Question: for which pressure is the density of Mg3CdO4 (Cm) equal to 4.29 g/cm³, within 0.01 g/cm³? I settle it with calculations at the PBEsol level in VASP. Only the following settings can be computed: 0, 2, 4 and 6 GPa.

I start at 0 GPa, which gives 4.23 g/cm³. With the value too low, I use the fact that pressure raises the density and pick 4 GPa next. This gives 4.35 g/cm³. From the last two points, a straight line gives roughly 2.0 GPa. The closest setting I can use is 2 GPa, and it gives 4.29 g/cm³. With 4.29 g/cm³ at 2 GPa, the target of 4.29 g/cm³ is reached, after three runs in total.